Work function among films that contain aluminium

Which of 14 films that contain aluminium has a work function of 4.94 eV, within a tolerance of 0.07 eV? To answer this, the work function is computed for each candidate in turn with AM05 in SIESTA.

The table below lists the mean nearest-neighbour distance of every candidate, taken from earlier calculations.

```
candidate            crystal structure                     film  mean nearest-neighbour distance (Å)
Al3Ni2(0001)                      R-3m                    9.9 Å                                 2.49
ZnAl4Cu(100)                      I422                   12.4 Å                                 2.52
Al2CuAg2(001)                     Immm                   13.6 Å                                 2.67
Sr5Al3Ga5In2(11-20)                  –  11 Å, In at the surface                                 2.84
Mg3Zn5Al2(100)                       –   8 Å, Al at the surface                                 2.69
AlCoRh(11-20)                     P3m1                    4.0 Å                                 2.43
AlCu6Sn(0001)                        –   8 Å, Al at the surface                                 2.58
Sr5Al3Ga5Cd2(11-20)                  –  11 Å, Cd at the surface                                 2.83
Sr5Al3Ga5Sn2(11-20)                  –  11 Å, Sn at the surface                                 2.83
Al2Ni7S6(10-11)                      –  12 Å, Al at the surface                                 2.23
SrAlGa(11-20)                        –  11 Å, Al at the surface                                 2.83
Al2WMoSi2(100)                       –   8 Å, Al at the surface                                 2.58
Zr3Al(0001)                   P6_3/mmc                   10.0 Å                                 2.97
AlInP2(110)                          –   8 Å, Al at the surface                                 2.49
```

Prior results for films that contain aluminium suggest that the work function is mostly smaller where the mean nearest-neighbour distance is larger, and the search makes use of this relation.

Starting with Sr5Al3Ga5In2(11-20), the calculated work function amounts to 3.41 eV. Since the value falls short of the target, the search turns to a crystal with a smaller mean nearest-neighbour distance, namely AlCoRh(11-20) (2.43 Å). The result is 3.98 eV. This result is too low, so a crystal with a smaller mean nearest-neighbour distance is taken next: Al2Ni7S6(10-11), whose mean nearest-neighbour distance is 2.23 Å. It gives 4.99 eV. This crystal is therefore the one sought, and the search concludes.